# Dependence of the mean nearest-neighbour distance of RhSi (P2_1/c) on biaxial strain in the (001) plane

For RhSi (P2_1/c), the biaxial strain in the (001) plane is sought at which the mean nearest-neighbour distance equals 2.390 Å, with a tolerance of 0.001 Å. The values are obtained from calculations with PET-OMAD-S in UPET 0.3.1. Calculations can be performed only at the following settings: -2.25, -1.5, -0.75 and 0 %.

The search begins at 0 %, where the result is 2.402 Å. It is known that stretching a crystal usually moves its atoms apart. As the value at this stage is too high, the search proceeds to -1.5 %, which gives 2.390 Å. This value lies within the tolerance, and the search concludes.